## Reaching a chosen density in GaAg2 (P-62m) by adjusting pressure

For GaAg2 (P-62m), we search for the pressure that yields a density of 10.4 g/cm³, allowing a deviation of 0.1 g/cm³. Each trial is a calculation with LDA in CP2K. A run is possible at each of 0, 1.5, 3 and 6 GPa, and these are the only settings we can use.

We begin at 0 GPa, where the calculation yields 9.9 g/cm³. The result up to this point is too low. It is known that pressure raises the density, so the setting has to be shifted accordingly, and with 3 GPa the calculation gives 10.2 g/cm³.

A straight line through the last two runs reaches the target at about 5.0 GPa. The nearest available setting is 6 GPa, and there the result is 10.4 g/cm³. That is within the tolerance around the target of 10.4 g/cm³, which brings the search to an end.

The table below lists all of the runs described above, in the order in which they were made.

| pressure (GPa) | density (g/cm³) |
|---|---|
| 0 | 9.9 |
| 3 | 10.2 |
| 6 | 10.4 |